### Among crystals of space group P-43m, a crystal with the wanted minimum optical phonon frequency

Which of 12 crystals of space group P-43m has a minimum optical phonon frequency of 65 cm⁻¹, within 4 cm⁻¹? To answer this, we run r2SCAN calculations in VASP 6.6.1, one candidate at a time. For every candidate, the mean atomic mass is already known. The table shows these values.

| candidate | mean atomic mass (u) |
|---|---|
| Al4Sb3P | 63.0 |
| Cu3PSe4 | 67.2 |
| Si3Sn5 | 84.7 |
| Ga4AsP3 | 55.8 |
| In3BN4 | 51.4 |
| B4Sb3P | 54.9 |
| CdHg3Se4 | 128.8 |
| B4P3N | 18.8 |
| Sn3As4 | 93.7 |
| Ga4Sb3N | 82.3 |
| In4PN3 | 66.5 |
| In4AsP3 | 78.4 |

For crystals of space group P-43m, earlier results link a higher mean atomic mass to a lower minimum optical phonon frequency in most cases, and this guides the choice.

1. The search opens with CdHg3Se4, which gives 12 cm⁻¹.
2. With the result below the target, we turn to a lower mean atomic mass. The candidate Sn3As4 has a mean atomic mass of 93.7 u and gives 59 cm⁻¹.
3. A linear estimate from the last two results points to a mean atomic mass of about 89.2 u. Si3Sn5 comes closest among those left, with 84.7 u, and gives 55 cm⁻¹.
4. The rule of thumb fails for Si3Sn5, whose result lies further from the target. Clearly the mean atomic mass does not tell the whole story, and the search goes on. With the result below the target, we turn to a lower mean atomic mass. The candidate Ga4Sb3N has a mean atomic mass of 82.3 u and gives 67 cm⁻¹.

This matches 65 cm⁻¹ within the tolerance, so the search ends here after four runs.